**Searching films that contain oxygen for a wanted work function**

Which of 12 films that contain oxygen has a work function of 4.027 eV, within 0.100 eV? To find out, we calculate the work function with PBEsol in Quantum ESPRESSO, one candidate at a time. We begin with what earlier calculations tell us: the mean nearest-neighbour distance of every candidate, shown in the table below.

| candidate | crystal structure | film | mean nearest-neighbour distance (Å) |
|---|---|---|---|
| Sr2VO4(001) | I4/mmm | 12.6 Å | 2.096 |
| HfNbO4(100) | I-4m2 | 7.9 Å | 1.949 |
| HfWO4(010) | Cmmm | 10.4 Å | 1.984 |
| Ca4SbAsO(100) | I4mm | 11.4 Å | 2.556 |
| VO2(001) | rutile | 5.6 Å | 1.773 |
| TiNbO4(100) | Cmmm | 13.2 Å | 1.908 |
| NbWO4(010) | Cmmm | 3.5 Å | 1.960 |
| LaTiO3(001) | Pnma | 5.5 Å | 2.006 |
| WO2(001) | P4_2/mnm | 6.7 Å | 1.929 |
| CdCu2SnO4(010) | C2/m | 4.9 Å | 1.883 |
| TiCrO4(100) | Cmmm | 6.4 Å | 1.811 |
| RhO2(001) | rutile | 4.6 Å | 1.885 |

Our choice was guided by earlier results for films that contain oxygen, which show that those with a larger mean nearest-neighbour distance mostly have a smaller work function.

1. Our first choice is HfNbO4(100), with a calculated work function of 3.027 eV.
2. That is too low. The next candidate should have a smaller mean nearest-neighbour distance, so we choose TiCrO4(100), with 1.811 Å, and obtain 6.124 eV.
3. From a linear estimate based on the last two results, a mean nearest-neighbour distance of about 1.904 Å should reach the target. The best match left is TiNbO4(100), at 1.908 Å, which gives 4.794 eV.
4. That lies above the target, so we move to WO2(001), which has a larger mean nearest-neighbour distance of 1.929 Å. The calculation gives 4.033 eV.

That matches the target of 4.027 eV, and so this crystal is the one sought. The search took four runs in total.